I looked for the pressure at which the density of HfW2Mo3N6 (P-3m1) comes to 12.412 g/cm³, within 0.010 g/cm³, using PET-OMat-S in UPET. Runs are possible only at 0, 2, 4, 6 and 8 GPa.

Starting at 0 GPa gives 12.233 g/cm³. The value so far is too low. Since pressure raises the density, the next run was 4 GPa, which gave 12.381 g/cm³. Since the last step helped but not enough, the next setting is 6 GPa, which gives 12.451 g/cm³. There is no setting that meets 12.412 g/cm³ within the tolerance. The results for the neighbouring settings 4 GPa and 6 GPa lie on either side of it, and neither is close enough. 4 GPa is the closer one, at 12.381 g/cm³. Joining the two results with a straight line gives about 4.9 GPa for the target.